Find the thickness of a hydrogen-capped film with (110) faces for which the ionisation energy of SiC (zinc blende) equals 5.234 eV, within 0.010 eV. The calculations use LDA and run in CP2K. The crystal structures were relaxed beforehand with PBE. A calculation is possible at 4.6, 7.7, 10.8 and 13.9 Å, but at no other setting.

We start at 7.7 Å. The result is 5.088 eV.

The value is below the target. We do not yet know the direction. A second run at 10.8 Å gives 5.048 eV.

Wrong direction. Next is 4.6 Å, on the other side, which gives 5.235 eV.

This is within the tolerance, so the search ends.